Which biaxial strain in the (100) plane gives AlCu (C2/m) the wanted volume per atom

Runs with PET-MAD-S 1.6 in UPET 0.3.1 determine at which biaxial strain in the (100) plane the volume per atom of AlCu (C2/m) equals 13.947 Å³, within 0.050 Å³. Only the settings -2.4, -1.2, 0, +1.2 and +2.4 % are available for runs.

Starting at 0 %, the calculation gives 13.684 Å³. The value so far is too low. Since stretching a crystal usually gives it more volume, the search moves to +1.2 %, which gives 13.922 Å³. This lies within the tolerance of the target, so the search ends here.